Using CHGNet 0.3.0 in the chgnet package, we search for the biaxial strain in the (001) plane at which the density of AlCo (CsCl type) equals 6.187 g/cm³ within 0.005 g/cm³. You can only run the calculation at the following settings: -1, -0.5, 0, +0.5 and +1 %.

The calculation at 0 % comes out at 6.136 g/cm³. The current value is too low. We know that stretching a crystal usually lowers its density. That points to -1 % as the next setting, and it gives 6.189 g/cm³. That meets the target of 6.187 g/cm³ within the tolerance, and the search ends.